A crystal with a band gap of 0.996 eV, within 0.200 eV, was searched for among 12 crystals that contain carbon. To this end, the band gap was computed with VASP, using G0W0@PBE, for one candidate at a time. The structures used here were obtained from a preceding relaxation with PBE.

The candidates are listed below together with their known mean atomic mass.

| candidate | mean atomic mass (u) |
|---|---|
| BaMgC2O6 (R-3m) | 28.2 |
| Ti2Si3C5 (P3m1) | 24.0 |
| MgCO3 (R-3c) | 16.9 |
| GeC (zinc blende) | 42.3 |
| GeC3 (P-4m2) | 27.2 |
| BaCO3 (R3m) | 39.5 |
| Si3Sn2C5 (P3m1) | 38.2 |
| Ti2CO6 (C222) | 22.6 |
| TaGaC2 (P6_3mc) | 68.7 |
| VAlC2 (R3m) | 25.5 |
| HfC (P6_3mc) | 95.3 |
| SiCO4 (Cmmm) | 17.3 |

Among crystals that contain carbon, a higher mean atomic mass has been found in earlier results to go mostly with a smaller band gap, and the selection was guided accordingly.

A value of 5.378 eV was obtained for the first candidate, Ti2CO6. A crystal with a higher mean atomic mass was required, since the result was too high. For TaGaC2, with 68.7 u, the calculation yielded 0.927 eV. Agreement within the tolerance was thereby obtained, and the search among the crystals was ended after two runs.